Share of Cl replaced by S and the maximum atomic spin moment of RbVCl3 (P6_3/mmc)

We search for the share of Cl replaced by S that brings the maximum atomic spin moment of RbVCl3 (P6_3/mmc) to 2.50 μB within 0.02 μB, using PBE in VASP 6.6.1. The available runs cover 0, 5.56, 8.33 and 16.67 % and no settings in between.

The first run, at 0 %, gives 2.60 μB.

The search opens at the extreme end of the range, and the result there is too high. That leaves settings on one side only. We run 8.33 % next and obtain 2.51 μB. That meets the target of 2.50 μB within the tolerance, and the search stops.